To determine the biaxial strain in the (001) plane at which Pt (fcc) attains a mean nearest-neighbour distance of 2.7769 Å, within 0.0020 Å, a series of PBE calculations was carried out in VASP. Calculations are available only at -1.5, -1, -0.5 and 0 %, so the search is confined to these settings.

The first calculation, at -1.5 %, gives 2.7638 Å. Because stretching a crystal usually moves its atoms apart, a result that is too low points to the side of the range where -1 % lies, and the run at that setting gave 2.7778 Å.

This lies within the tolerance, and the search ended there. Exactly 2.7769 Å would correspond, by interpolation between the runs, to roughly -1.032 %.